# Search of crystals that contain tungsten for a wanted longitudinal speed of sound

The question is which of 12 crystals that contain tungsten has a longitudinal speed of sound of 5.558 km/s, within 0.050 km/s. The longitudinal speed of sound is calculated with SevenNet-l3i5 in SevenNet, one candidate at a time.

Here is the mean nearest-neighbour distance for each candidate, taken from earlier calculations:

| candidate | mean nearest-neighbour distance (Å) |
|---|---|
| W3Si2Ge4 (Fmm2) | 2.67 |
| HfTaW4 (F-43m) | 2.82 |
| ZrTiW2Si4 (Pmm2) | 2.59 |
| Re2W3 (R-3m) | 2.71 |
| WMoSi4 (Cmmm) | 2.60 |
| FeNiW6 (Pm-3) | 2.54 |
| CoNi2WSi8 (P2/m) | 2.34 |
| Ti2TaWSi4 (Pmm2) | 2.61 |
| Hf4W2C3N3 (Pm) | 2.18 |
| NbVW2 (P2/m) | 2.72 |
| HfTi2WSi4 (Pm) | 2.50 |
| TiCo6W (P-6m2) | 2.49 |

Earlier results for crystals that contain tungsten show that those with a larger mean nearest-neighbour distance mostly have a lower longitudinal speed of sound, which helps guide the choice.

Starting with Ti2TaWSi4, the result is 5.485 km/s.

The value falls short, so the choice falls on ZrTiW2Si4, which has a smaller mean nearest-neighbour distance of 2.59 Å. It gives 4.885 km/s.

Against expectation, ZrTiW2Si4 lands further from the target, which shows that mean nearest-neighbour distance isn't the only factor. Since the result is below the target, I picked CoNi2WSi8, with a smaller mean nearest-neighbour distance of 2.34 Å, and got 5.581 km/s.

With that, the search is over, since this crystal meets the target within tolerance.